Picking a crystal by its mean nearest-neighbour distance among crystals that contain beryllium

We search 13 crystals that contain beryllium for a mean nearest-neighbour distance of 2.541 Å, within 0.010 Å, calculating one candidate after another with PBEsol in Quantum ESPRESSO 7.5. We already have the mean atomic mass of each candidate, shown below.

| candidate | mean atomic mass (u) |
|---|---|
| Be4TeS3 (P-43m) | 32.5 |
| ZnBeS2 (P-4m2) | 34.6 |
| Zn2BeSe2S (Imm2) | 55.0 |
| MnBe2Co (Heusler) | 33.0 |
| ZnBeSe2 (R3m) | 58.1 |
| BeGeAs2 (I-42d) | 57.9 |
| Be2AlGaIr4 (R-3m) | 110.5 |
| Be5Cd (R32) | 26.2 |
| LaYBe3As4 (P-6m2) | 61.6 |
| K4BeP2 (R-3m) | 32.5 |
| ZnBe3Cd2Te3Se3 (P31m) | 78.1 |
| BeF2 (fluorite) | 15.7 |
| BeAu (CsCl type) | 103.0 |

The choice follows a trend seen for crystals that contain beryllium. Earlier results show that a higher mean atomic mass mostly comes with a larger mean nearest-neighbour distance. We start with BeGeAs2: 2.292 Å. The result falls short, so we pick BeAu, whose mean atomic mass is higher at 103.0 u. We get 2.535 Å. That matches the target 2.541 Å within the tolerance, so this is the crystal we wanted.